## Setting the volume per atom of YSc5N6 (C2/m) through the strain along [100] under uniaxial stress

At what strain along [100] under uniaxial stress does the volume per atom of YSc5N6 (C2/m) reach 12.23 Å³, to within 0.01 Å³? This is answered with a series of PET-OMat-S calculations in UPET 0.3.1. Runs are possible at 0, +1, +2 and +3 % and at no other setting.

A first calculation at 0 % returns 12.09 Å³. At this point the result is too low. It is known that stretching a crystal usually gives it more volume, so the search moves to +1 %, obtaining 12.16 Å³. A straight line through the last two runs reaches the target at about +2.0 %. The nearest available setting is +2 %, which gives 12.23 Å³. That is within the tolerance of the target value, and no further runs are needed.